Calculations with PET-OMAD-S in UPET, one candidate at a time, are used to find which of 10 crystals of space group P4/nmm has a shear modulus of 67.16 GPa, within 1.00 GPa. We start from known values. The volume per atom of each candidate has been calculated before, and the table shows the results.

```
candidate  volume per atom (Å³)
LaAgSb2                   25.47
NaCdSb                    26.97
LiBe2Ge2                  14.20
RbCdSb                    33.01
CsCdSb                    35.26
KCdSb                     30.99
MoO3                      14.07
CaMgSi                    22.71
NaInSi                    24.39
LaAgPb2                   26.72
```

Since earlier results for crystals of space group P4/nmm show the shear modulus mostly falling as the volume per atom rises, we choose candidates with this in mind. Starting with LiBe2Ge2, we find a shear modulus of 38.95 GPa. The value falls short, which points to a crystal with a smaller volume per atom. For MoO3 (volume per atom 14.07 Å³) the calculation yields 66.99 GPa. This crystal meets the requirement, and we stop here after two runs.